**Which biaxial strain in the (0001) plane brings Si (P6_3/mmc) to the wanted volume per atom**

Here is how I looked for the biaxial strain in the (0001) plane that brings the volume per atom of Si (P6_3/mmc) to 20.9 Å³, within 0.1 Å³. All runs used r2SCAN in GPAW. Keep in mind that the calculations can only be done at 0, +1, +2 and +3 %.

The run at +1 % came first, with 20.6 Å³. With the current value too low, and given that stretching a crystal usually gives it more volume, the sensible next step was +2 %. It produced 20.9 Å³. Since that falls inside the tolerance, no further runs were needed. In total it took two runs.